This section seeks the biaxial strain in the (001) plane that brings the volume per atom of BeCl2 (Ibam) to 23.106 Å³, within 0.080 Å³. The calculations are done with r2SCAN+D3(BJ) in VASP. Only the settings 0, +1.2, +2.4 and +3.6 % were available for the runs.

With 0 % as the first setting, the result is 21.590 Å³.

It is known that stretching a crystal usually gives it more volume. With the present value too low, the next run therefore uses +1.2 %, which yields 22.084 Å³.

Linear estimation from the last two runs gives about +3.7 %. Of the available settings, +3.6 % lies nearest, and it yields 23.098 Å³.

The tolerance is satisfied at this point, which concludes the search.